We seek the pressure for which the calculated lattice parameter a of MgPbTeSe (P3m1) equals 4.225 Å within 0.010 Å. All runs use PBEsol in Quantum ESPRESSO. Only the settings 0, 1.5, 3 and 4.5 GPa can be computed.

At 0 GPa, the starting point, the result is 4.291 Å.

The current value is too high, and pressure usually shortens the lattice parameters. Accordingly, 3 GPa is chosen next. It gives 4.158 Å.

From a linear estimate based on the last two runs, the target should be reached at roughly 1.5 GPa. The nearest available setting is 1.5 GPa, so the next run is made there. It gives 4.221 Å.

The target is reached at 1.5 GPa, with 4.221 Å, after three runs in total.